## A screen of lanthanum-doped crystals for a chosen substitution energy

Among 14 lanthanum-doped crystals, the workflow searches for one with a substitution energy of -1.2 eV within 0.2 eV. The substitution energy is obtained from PBEsol calculations in VASP 6.6.1, one candidate at a time.

For each candidate, the distance to the site's neighbours is already known from previous calculations and is listed below.

<table>
<tr><th>candidate</th><th>crystal structure</th><th>defect</th><th>mean distance to neighbours (Å)</th></tr>
<tr><td>CaHF</td><td>half-Heusler</td><td>La-doped, cell of 24 atoms</td><td>2.413</td></tr>
<tr><td>MgHfTiO5</td><td>C2/m</td><td>La-doped, cell of 48 atoms</td><td>2.346</td></tr>
<tr><td>Y2Mg</td><td>R32</td><td>La-doped, cell of 24 atoms</td><td>3.443</td></tr>
<tr><td>YAlO3</td><td>Imma</td><td>La-doped, cell of 40 atoms</td><td>2.418</td></tr>
<tr><td>Ba2CaWO6</td><td>I4/m</td><td>La-doped, cell of 30 atoms</td><td>2.900</td></tr>
<tr><td>Ba2ZrTiO6</td><td>Fm-3m</td><td>La-doped, cell of 40 atoms</td><td>2.788</td></tr>
<tr><td>Y2O3</td><td>R-3c</td><td>La-doped, cell of 30 atoms</td><td>2.414</td></tr>
<tr><td>Lu2Al8Co</td><td>P4/mmm</td><td>La-doped, cell of 33 atoms</td><td>2.998</td></tr>
<tr><td>YOs2</td><td>P6_3/mmc</td><td>La-doped, cell of 36 atoms</td><td>3.173</td></tr>
<tr><td>Hf3TiO8</td><td>I-42m</td><td>La-doped, cell of 24 atoms</td><td>2.350</td></tr>
<tr><td>Sr2TiNbO6</td><td>I4/m</td><td>La-doped, cell of 30 atoms</td><td>2.773</td></tr>
<tr><td>YB6</td><td>Pm-3m</td><td>La-doped, cell of 56 atoms</td><td>3.008</td></tr>
<tr><td>MgZn3O4</td><td>P3m1</td><td>La-doped, cell of 32 atoms</td><td>2.231</td></tr>
<tr><td>BaPtSi3</td><td>I4mm</td><td>La-doped, cell of 25 atoms</td><td>3.307</td></tr>
</table>

The choice of candidates is guided by earlier results for lanthanum-doped crystals: there, a larger distance to the site's neighbours mostly comes with a lower substitution energy.

For the first candidate, La-doped Sr2TiNbO6, the calculation gives -0.2 eV. Because the value is too high, the search turns to La-doped YB6, which has a larger distance to the site's neighbours (3.008 Å). The calculation gives -1.1 eV. This time the calculation gives -1.1 eV for La-doped YB6, which meets the target, so the search stops here.